The question was which of 15 crystals that contain gallium had a minimum direct gap of 1.639 eV, within 0.100 eV. The minimum direct gap was calculated for one candidate at a time with GLLB-SC in GPAW. Before these calculations, all structures had been relaxed with HSE06. Below, the already known mean atomic mass is listed for every candidate.

```json
[
  {"candidate": "AgGaS2", "structure": "P3m1", "mean atomic mass (u)": 60},
  {"candidate": "Zn2GaCuTe4", "structure": "I-42m", "mean atomic mass (u)": 97},
  {"candidate": "GaCuS2", "structure": "I-42d", "mean atomic mass (u)": 49},
  {"candidate": "GaInAsP", "structure": "Pmm2", "mean atomic mass (u)": 73},
  {"candidate": "GaCuO2", "structure": "R-3m", "mean atomic mass (u)": 41},
  {"candidate": "GaBAsP", "structure": "R3m", "mean atomic mass (u)": 47},
  {"candidate": "GaCuSe2", "structure": "I-42d", "mean atomic mass (u)": 73},
  {"candidate": "NaGa2AgTe4", "structure": "I-4", "mean atomic mass (u)": 98},
  {"candidate": "GaAgTe2", "structure": "I-42d", "mean atomic mass (u)": 108},
  {"candidate": "Ga2Te5", "structure": "I4/m", "mean atomic mass (u)": 111},
  {"candidate": "GaBN2", "structure": "P3m1", "mean atomic mass (u)": 27},
  {"candidate": "GaInP2", "structure": "P3m1", "mean atomic mass (u)": 62},
  {"candidate": "AlGa4InN6", "structure": "Cmmm", "mean atomic mass (u)": 42},
  {"candidate": "AlGa2N3", "structure": "P3m1", "mean atomic mass (u)": 35},
  {"candidate": "Ga2Se3", "structure": "Cc", "mean atomic mass (u)": 75}
]
```

The choice of candidates followed earlier results for crystals that contain gallium, in which a higher mean atomic mass mostly came with a smaller minimum direct gap.

1. For the first candidate, GaInP2, the result was 1.157 eV.
2. Too low. The search moved to a lower mean atomic mass and chose GaBAsP, at 47 u, which gave 1.591 eV.

With this result the crystal sought was found, and no further candidates were calculated.